Which of 9 crystals that contain silver has a density of 8.58 g/cm³, within 0.10 g/cm³? The density is calculated with PBEsol in VASP 6.6.1, one candidate at a time. For all candidates, the mean atomic mass is known in advance:

```
candidate   structure  mean atomic mass (u)
LiAgB2C2         Imm2                  26.7
SrAg4Sb2         R-3m                 108.9
TlFeAg2S4         I-4                  75.5
AgAsS            Pnma                  71.6
Al4Ag           P-6m2                  43.2
Ta2Ag            Fmmm                 156.6
Mn6ZnAgN2      P4/mmm                  53.1
TlAgGeF6        F-43m                  55.4
LaGdAg4Sn4       P4mm                 120.2
```

In crystals that contain silver, as earlier results show, the density is mostly higher where the mean atomic mass is higher. This points to which candidate to take. First, TlAgGeF6 is calculated. The result is 5.49 g/cm³. The result is below the target. We therefore turn to a crystal with a higher mean atomic mass, namely SrAg4Sb2 (108.9 u), and obtain 8.05 g/cm³. A linear estimate based on the last two results points to a mean atomic mass of about 120.0 u. We take LaGdAg4Sn4, whose mean atomic mass of 120.2 u is closest among those left, and get 8.52 g/cm³. Since this result lies within the tolerance, this crystal is the one sought.